In this part I wanted to find out at which pressure the minimum direct gap of Rb2Se (antifluorite) reaches 2.168 eV, within 0.020 eV. To answer this I ran calculations with PBEsol+D3+SOC in GPAW. Before these calculations, I had relaxed the crystal structures with PBEsol. My calculations are limited to the settings 0, 0.5, 1 and 2 GPa.

My first run, at 0 GPa, gave 2.079 eV. I began with the extreme setting, but the value it gave was too low. All remaining settings lay on one side of it. With 1 GPa I obtained 2.251 eV. Using the last two runs for a linear estimate, I expected the target at roughly 0.52 GPa. At 0.5 GPa, the closest setting I had, the result was 2.169 eV. The result is within the tolerance, which ended the search after three runs.